We want a crystal with a band gap of 0.7 eV, within 0.1 eV, from a list of 13 crystals that contain arsenic. Method: GLLB-SC, program: GPAW 26.7.0, one candidate per run. Before these calculations, all structures had been relaxed with LDA.

The candidates with their known mean atomic mass:

```json
[
  {"candidate": "Al3AsP2 (Imm2)", "mean atomic mass (u)": 36.30},
  {"candidate": "GaAlAs2 (Cm)", "mean atomic mass (u)": 61.64},
  {"candidate": "In3AsP2 (P3m1)", "mean atomic mass (u)": 80.22},
  {"candidate": "Al3AsP2 (P3m1)", "mean atomic mass (u)": 36.30},
  {"candidate": "SbAs5Te5Se4 (Cm)", "mean atomic mass (u)": 96.68},
  {"candidate": "GaAlAs2 (Pmc2_1)", "mean atomic mass (u)": 61.64},
  {"candidate": "AlGaIn2As4 (Pmm2)", "mean atomic mass (u)": 78.25},
  {"candidate": "Ga2AsP (P3m1)", "mean atomic mass (u)": 61.34},
  {"candidate": "GaAlAs2 (P-4m2)", "mean atomic mass (u)": 61.64},
  {"candidate": "AlGa6InAs6P2 (Cm)", "mean atomic mass (u)": 66.98},
  {"candidate": "Ga2InAs3 (Imm2)", "mean atomic mass (u)": 79.84},
  {"candidate": "AlInAsP (R3m)", "mean atomic mass (u)": 61.92},
  {"candidate": "AlIn3As4 (Cm)", "mean atomic mass (u)": 83.89}
]
```

In earlier results for crystals that contain arsenic, those with a higher mean atomic mass mostly showed a smaller band gap. So we lean on the mean atomic mass when choosing.

Al3AsP2 (Imm2) goes first and gives 2.5 eV. Too high, so we chose Ga2InAs3, with a higher mean atomic mass of 79.84 u. It gives 0.7 eV. This one fits 0.7 eV within the tolerance, so the search ends here after two runs.